Using PBE in VASP, we seek the pressure for which the minimum direct gap of NaSn2BiO6 (P4mm) comes to 1.81 eV, allowing a tolerance of 0.02 eV. Only the settings 0, 1.5, 3 and 4.5 GPa were available for the calculations, and any answer must be drawn from them.

The search opens with a run at 0 GPa, which gives 1.58 eV.

With the first run at a limit of the range and its value too low, the search could move in one direction only. It turned next to 1.5 GPa, and the result was 1.70 eV.

Drawing a straight line through the last two results places the target near 2.9 GPa. The run at 3 GPa, the nearest possible setting, gives 1.82 eV.

The value is therefore acceptable, and the search concludes after three runs in total.